For CF4 (C2/c), the pressure giving a minimum direct gap of 9.89 eV, within 0.04 eV, was sought. The runs used rVV10 in the unnamed plane-wave code. Runs were available for 0, 2, 4, 6 and 8 GPa, and only for these.

A first run was made at 2 GPa. It gave 9.40 eV. Too low so far. The direction could not be told from one run, so a run at 0 GPa was added, which gave 9.07 eV. Since the last change went in the wrong direction, the search turned to 6 GPa. The result was 9.77 eV. A further step in the same direction, to 8 GPa, gave 9.91 eV. The search ended here, since the result was within the tolerance. Exactly 9.89 eV corresponded to about 7.71 GPa, by interpolation between the runs.